Al7CoCu4 (Cmm2): finding the pressure that gives the wanted lattice parameter b

For Al7CoCu4 (Cmm2), which pressure gives a lattice parameter b of 8.09 Å? A result within 0.01 Å counts. We find out with PBEsol in VASP. Pick from 0, 4, 8 and 16 GPa. Those are the only settings we can run.

First run: at 8 GPa, we get 8.22 Å. The last value was too high. Since pressure usually shortens the lattice parameters, the right move is toward 16 GPa. The result there is 8.10 Å. The search ends here, after two runs, since this result meets the target within the tolerance.